Finding which of the 11 crystals that contain gallium has a band gap of 3.429 eV, within 0.100 eV, meant calculating the candidates one after the other, which I did with BLYP in Quantum ESPRESSO 7.5. For the structures, I took the ones previously relaxed with r2SCAN. The mean atomic mass was known beforehand for all candidates, and I have listed it in the table below.

```
candidate	mean atomic mass (u)
GaAlN2 (P-4m2)	31
Y2ScGaN4 (R-3m)	44
AlGa2P3 (P3m1)	43
AlGaIn4As6 (P3m1)	84
AlGa2As3 (P3m1)	65
GaAlN2 (I-42d)	31
Sc3GaO6 (R3)	30
GaTlTe2 (I4/mcm)	132
LiGaO2 (Pna2_1)	27
AlGaIn4N6 (P3m1)	53
GaIn2Sb2As (I-4m2)	103
```

Earlier results for crystals that contain gallium show that those with a higher mean atomic mass mostly have a smaller band gap, and I used this to guide the choice.

The search began with AlGa2P3, at 1.791 eV. This was too low, which called for a lower mean atomic mass. I chose LiGaO2 at 27 u, and the result was 3.456 eV. This is therefore the crystal the search was meant to find, reached after two runs.